The Fermi velocity of MnAu2 (I4/mmm) is to be brought to 7.85 ×10⁵ m/s, within 0.04 ×10⁵ m/s, by adjusting the biaxial strain in the (001) plane. All runs use PBEsol in GPAW. Calculations are available only at the following settings: -3, -1.5, 0, +1.5 and +3 %.

The search begins at 0 %, which gives 8.16 ×10⁵ m/s. The value exceeds the target, and one run alone does not indicate the direction of change. A second run at −1.5 % yields 8.34 ×10⁵ m/s. From the last two runs, a linear estimate puts the target at approximately +2.6 %. The nearest setting that can be used is +3 %, which gives 7.61 ×10⁵ m/s. On a linear estimate from the last two runs, about +1.5 % is required. The run at +1.5 %, closest to this, gives 7.87 ×10⁵ m/s. This lies within the tolerance, and the search ends here.